The aim is to find, among 11 films that contain selenium, a crystal whose ionisation energy is 5.682 eV within 0.040 eV. Each candidate is calculated in turn with PBEsol in GPAW.

The following values of band gap for the candidates come from earlier calculations.

| candidate | crystal structure | film | band gap (eV) |
|---|---|---|---|
| OsSbSe(010) | P2_1/c | 12.6 Å | 0.20 |
| Te11Se(001) | C2 | 5.9 Å | 0.41 |
| GaInSeS(100) | Pmn2_1 | 3.9 Å | 1.10 |
| Sn3Te2Se(10-10) | P-3m1 | 7.6 Å | 0.40 |
| Na3SbSe4(001) | I-43m | 18.5 Å | 1.03 |
| Mn2SeS(11-20) | P3m1 | 4.0 Å | 0.20 |
| Zn2TeSe(11-20) | R3m | 6.2 Å | 1.61 |
| HgSe(10-10) | P3_121 | 9.8 Å | 1.01 |
| Hg2SeS(010) | Cm | 6.4 Å | 1.22 |
| SnPb2Te2Se(10-10) | P-3m1 | 7.7 Å | 0.54 |
| Zn2Hg2SeS3(11-20) | – | 8 Å, Se at the surface | 1.41 |

The choice rests on earlier results for films that contain selenium, in which a larger band gap mostly comes with a higher ionisation energy.

First up is SnPb2Te2Se(10-10), with a result of 4.812 eV.

Since the value is too low, Zn2Hg2SeS3(11-20) follows, with its larger band gap of 1.41 eV. The result is 5.736 eV.

Linear estimate from the last two results: a band gap of about 1.36 eV. The closest remaining candidate is Hg2SeS(010), at 1.22 eV, giving 5.666 eV.

This crystal meets the target within the tolerance, which ends the search.